### Finding the thickness of a film with (110) faces that gives BeS (zinc blende) a chosen mean nearest-neighbour distance

Which thickness of a film with (110) faces gives BeS (zinc blende) a mean nearest-neighbour distance of 2.0931 Å, within 0.0020 Å? We answer this with PBE calculations in GPAW. Here the calculation accepts only a few settings, namely 5.2, 10.3, 15.5 and 20.7 Å.

The first run, at 10.3 Å, gives 2.0712 Å. The value lies below the target. A single run gives no direction, so we add a second run at 20.7 Å, which gives 2.0934 Å. We are now within the tolerance, so no further run is needed. The search takes two runs in total.